12 crystals of space group Pm are candidates. Goal: formation energy -0.3710 eV/atom within 0.0800 eV/atom. The formation energy of each is computed in turn with SevenNet-0+D3(BJ) in SevenNet 0.13.0.

The table below lists the mean nearest-neighbour distance of every candidate, taken from earlier calculations.

```
candidate      mean nearest-neighbour distance (Å)
Bi4S4ICl3                                     2.75
Ga2BP3                                        2.13
CdHg5SeS5                                     2.56
Hf2TiSiO8                                     1.92
BaSrTe2O6                                     2.05
Bi2Sb2TeSe2S3                                 2.77
Ga3In5Se5S3                                   2.50
ScBi2SbTe4Se2                                 2.89
Mg3Zn4CdO8                                    1.99
Ta3NbAs4O20                                   1.76
K8Si3SnO12                                    2.07
MgHg3Se4                                      2.62
```

Among crystals of space group Pm, a larger mean nearest-neighbour distance mostly goes with a higher formation energy, according to earlier results. The search uses this.

Candidate 1, K8Si3SnO12: formation energy -2.1949 eV/atom. That is too low. Next comes a crystal with a larger mean nearest-neighbour distance: Bi2Sb2TeSe2S3, at 2.77 Å. It gives -0.3215 eV/atom. This meets the target. Result: Bi2Sb2TeSe2S3, -0.3215 eV/atom, after two runs.